Using MACE-MPA-0 in MACE 0.3.16, we go through 10 crystals of space group P4/mmm that contain tin one by one, looking for a transverse speed of sound of 1.88 km/s within 0.07 km/s.

From earlier calculations, the mean nearest-neighbour distance is already known for every candidate:

| candidate | mean nearest-neighbour distance (Å) |
|---|---|
| ZrSnPb2O6 | 2.238 |
| In2Ag3Sn | 3.078 |
| Ba3TiSn2O9 | 2.211 |
| MgSnTe2 | 3.103 |
| Sr3Ta2SnO9 | 2.202 |
| LaIn2Sn | 3.337 |
| BaSnTeO2 | 2.579 |
| CoRuSn4 | 2.693 |
| LiLaSn2O6 | 2.190 |
| SrTi2SnO6 | 2.133 |

Earlier results for crystals of space group P4/mmm that contain tin show that those with a larger mean nearest-neighbour distance mostly have a lower transverse speed of sound, which helps choose where to look next. The search begins with LiLaSn2O6. Its transverse speed of sound is 3.50 km/s. The value lies above the target, and CoRuSn4, whose mean nearest-neighbour distance of 2.693 Å is larger, is tried next. The result is 1.87 km/s. This crystal meets the requirement, which finishes the search after two runs.